Tuning the strain normal to the plane of BaTiO3 (R3m) by biaxial strain in the (0001) plane

The aim is to determine at which biaxial strain in the (0001) plane the strain normal to the plane of BaTiO3 (R3m) reaches −0.457 %, within 0.060 %. This is addressed with calculations at the MACE-MPA-0 level in MACE. Calculations are available only at -2, -1, +1 and +2 %.

The search begins at +1 %, where the result is −0.264 %. A crystal that is stretched in a plane usually gets thinner across it, as is known. As the value so far is too high, the search continues with +2 %, which produces −0.488 %.

This lies within the tolerance, and no further runs are required. If interpolated between the runs, a value of exactly −0.457 % is obtained at approximately +1.86 %.